We look for the biaxial strain in the (001) plane at which Si7Ge (P-43m) has a volume per atom of 19.902 Å³, within 0.060 Å³, using PET-MAD-S 1.6 in UPET 0.3.1. The set of possible settings is limited to -2.4, -1.2, 0, +1.2 and +2.4 %.

Starting at 0 %, we get 20.463 Å³. Because stretching a crystal usually gives it more volume, a value that is too high calls for -2.4 % next. This run gives 19.896 Å³. This result is close enough to 19.902 Å³, so we stop here.